## Selecting among crystals that contain zinc by mean nearest-neighbour distance

Task: find which of 12 crystals that contain zinc has a mean nearest-neighbour distance of 2.6705 Å, within 0.0300 Å. Mean nearest-neighbour distance is calculated one candidate at a time with PET-OMAD-S in UPET 0.3.1.

Each candidate's mean atomic mass is known in advance:

```
candidate,mean atomic mass (u)
Zn2TeSe (P3m1),84
Mg2Zn4Se5S (P3m1),61
CaZn2Pb2 (P4/nmm),117
Na2Zn2S3 (P2_1/c),39
ZnGa2 (fluorite),68
ZnF2 (rutile),34
MgZn3O4 (P-4m2),36
Mg3ZnSe4 (Cm),57
ZnCdTe2 (P-4m2),108
ScZn (CsCl type),55
Zn3Hg3Se5S (P3m1),102
Zn3Cd3Se5S (P3m1),80
```

Earlier results for crystals that contain zinc mostly pair a higher mean atomic mass with a larger mean nearest-neighbour distance. The next candidate is chosen on that basis. Starting with MgZn3O4, the calculated mean nearest-neighbour distance is 1.9717 Å. Zn3Hg3Se5S follows, chosen for its higher mean atomic mass of 102 u. Result: 2.4936 Å. The value is too low. CaZn2Pb2, whose mean atomic mass is higher at 117 u, gives 2.8744 Å. Estimating linearly, the target corresponds to a mean atomic mass of about 109 u. ZnCdTe2, at 108 u, is run next and gives 2.6871 Å. This is close enough to 2.6705 Å. The crystal sought has been found after four runs.